Suppose we need the in-plane stress of ZrO2 (P2_1/c) to be 10.5 GPa, within 1.0 GPa. Calculations with PBE in VASP 6.6.1 tell us which biaxial strain in the (001) plane achieves this. Calculations are available only at the following settings: -3, -1.5, +1.5 and +3 %.

We begin at -3 % and obtain -11.4 GPa. With the result too low, we can rely on a simple physical fact: more stretching needs more tensile stress. The setting that this suggests next is +1.5 %, and it gives 5.2 GPa. A linear estimate from the last two points puts the target near +2.9 %, so we run at +3 %, the closest setting, and obtain 9.8 GPa. This is within the tolerance, so the search ends here after three runs.